Here the question was which of 12 crystals of space group P4/mmm reaches a shear modulus of 61 GPa, to within 4 GPa. The candidates were done one after another with LDA in SIESTA. Here is the mean nearest-neighbour distance of each candidate, taken from earlier calculations:

```
candidate,mean nearest-neighbour distance (Å)
CsZn4AsP2,2.558
ScTaPb2O6,2.122
Y2PN,2.611
CaSnTe2,3.131
ZnCdO2,2.231
NaLiCl2,2.638
NbIr,2.766
Mg3ZnO4,2.085
Ba2GaSbO6,2.137
ZnPd,2.589
Pb2TeSe,3.127
HfTaGe2,2.617
```

The choice is guided by earlier results for crystals of space group P4/mmm: in those, a larger mean nearest-neighbour distance mostly came with a lower shear modulus.

I started with CaSnTe2, which gives 26 GPa. Since the value falls short, the next candidate is NaLiCl2, whose mean nearest-neighbour distance of 2.638 Å is smaller. The result is 21 GPa. This time the rule of thumb failed: NaLiCl2 ended up further from the target. Clearly there is more to it than the mean nearest-neighbour distance, but the search continues. Since the value falls short, the next candidate is Ba2GaSbO6, whose mean nearest-neighbour distance of 2.137 Å is smaller. The result is 109 GPa. That is too high, so the next candidate should have a larger mean nearest-neighbour distance: ZnPd, with a mean nearest-neighbour distance of 2.589 Å. It gives 61 GPa. This crystal is the answer, since its result is within the tolerance of the target.